# Search for the biaxial strain in the (010) plane at which Co5Ru3 (Pmm2) reaches a target strain normal to the plane

This section describes a search for the biaxial strain in the (010) plane that brings the strain normal to the plane of Co5Ru3 (Pmm2) to 2.1 %, with a tolerance of 0.2 %. All runs use LDA in VASP 6.6.1. Calculations can be performed only at -3, -1.5, +1.5 and +3 %.

A first calculation at +3 % yields -1.7 %. The value obtained so far is too low. Since a crystal that is stretched in a plane usually gets thinner across it, the next run is made with -1.5 %, which gives 1.0 %. A linear estimate places the target at about -3.3 %. Since -3 % is the nearest setting available, the next run is made there, with a result of 2.2 %. The target is thereby met within the tolerance, so no further runs are made.